### BAs (zinc blende): adjusting biaxial strain in the (110) plane to reach a required density

Problem: determine the biaxial strain in the (110) plane that gives BAs (zinc blende) a density of 5.340 g/cm³ ± 0.020 g/cm³. Method: AM05, as run in VASP. Calculations are available only at the following settings: -1.2, 0, +1.2 and +2.4 %.

Starting at +1.2 %, the calculation gives 5.123 g/cm³.

The current value is too low, and stretching a crystal usually lowers its density. Accordingly, -1.2 % is chosen next. It gives 5.336 g/cm³. Since this value is within the tolerance, no further run is needed. In total, the search took two runs.